Determination of the strain along [0001] under uniaxial stress that sets the density of Ga2CS (R3m)

To find the strain along [0001] under uniaxial stress giving Ga2CS (R3m) a density of 4.75 g/cm³ (tolerance 0.01 g/cm³), a series of PBEsol calculations was run in GPAW 26.7.0. Settings other than -2, -1, 0, +1 and +2 % cannot be run.

At 0 %, the calculated value is 4.68 g/cm³. Stretching a crystal usually lowers its density, and the value so far is too low. The next run accordingly uses −1 % and yields 4.72 g/cm³. A linear estimate from the last two points puts the target near −1.8 %. The run at −2 %, the closest available setting, gives 4.75 g/cm³. The result is within the tolerance, so no further runs are needed. Total: three runs.